## Biaxial strain in the (110) plane required for a given density of Sc4Al2GaN7 (I4mm)

Calculations with PET-MAD-S 1.6+D3(BJ) in UPET are used to find the biaxial strain in the (110) plane that gives Sc4Al2GaN7 (I4mm) a density of 4.649 g/cm³, with a tolerance of 0.008 g/cm³. Runs are available at 0, +0.75, +1.5 and +2.25 % and at no intermediate or further settings.

A first run at 0 % results in 4.703 g/cm³.

It is known that stretching a crystal usually lowers its density. With the current value too high, this points to +1.5 % as the next setting. The run gave 4.603 g/cm³.

From the last two runs, a linear estimate gives roughly +0.81 %. The next run is therefore at +0.75 %, the nearest possible setting, and gives 4.653 g/cm³.

This meets the target within the tolerance. The search stops here, with three runs made in total.